Which of the crystals that contain ruthenium has the density of states near the Fermi level we need

The question for this entry: which of 11 crystals that contain ruthenium has a density of states near the Fermi level of 0.526 states/eV per atom, within 0.030 states/eV per atom? We calculate the density of states near the Fermi level with r2SCAN in VASP, one candidate at a time. We did not relax the structures again here. They come from an earlier relaxation with PBE. Below is the mean atomic mass of each candidate, known before the search starts.

| candidate | structure | mean atomic mass (u) |
|---|---|---|
| NbCoRuMo | Pmmm | 87.2 |
| TaNbIrRu5 | Pmm2 | 121.4 |
| CoPdRuSi6 | P3m1 | 48.3 |
| CuAgIrRu | P3m1 | 116.2 |
| Al2CoPtRu2 | P4mm | 85.0 |
| Al4Ni2IrRu | R-3m | 64.8 |
| BaSrRu2O6 | Imm2 | 52.3 |
| AlRuN | P4/nmm | 47.4 |
| AlCoRuSn | P4mm | 76.4 |
| NiIrRu | P3m1 | 117.3 |
| AlRu | CsCl type | 64.0 |

Among crystals that contain ruthenium, a higher mean atomic mass mostly goes with a higher density of states near the Fermi level, according to earlier results. This tells us where to look first.

1. We start with BaSrRu2O6, which gives 0.270 states/eV per atom.
2. That is too low, so next we take a crystal with a higher mean atomic mass: AlCoRuSn, whose mean atomic mass is 76.4 u. It gives 0.287 states/eV per atom.
3. Too low. The next candidate is Al2CoPtRu2, with a higher mean atomic mass of 85.0 u, and it gives 0.517 states/eV per atom.

That is close enough to 0.526 states/eV per atom, and this crystal is the one we were after.